For NbW2Si6 (C222), the strain along [100] under uniaxial stress that brings the density to 8.42 g/cm³ within 0.01 g/cm³ was sought through calculations with r2SCAN in the unnamed code. Runs are restricted to the settings 0, +1, +2 and +3 %.

A first run was made at 0 % and gave 8.48 g/cm³.
Because stretching a crystal usually lowers its density, a value that is too high indicates on which side the next setting should lie. Accordingly, +2 % was tried, with a result of 8.36 g/cm³.
According to a straight line through the two latest results, the target lies at about +1.0 %. At +1 %, the nearest possible setting, 8.42 g/cm³ was obtained.
The target of 8.42 g/cm³ was thus met within the tolerance, and no further runs were made.